The task is to find the biaxial strain in the (11-20) plane at which Li3P (P6_3/mmc) has a mean nearest-neighbour distance of 2.4923 Å, within 0.0010 Å. The calculations are carried out with PBE in GPAW 26.7.0. The set of available settings is limited to -0.5, 0, +0.5 and +1 %.

The first calculation is made at 0 % and gives 2.4849 Å.
The current value is too low, and stretching a crystal usually moves its atoms apart. This points towards +0.5 %, where the result is 2.4920 Å.
That is within the tolerance, so the search finishes after two runs.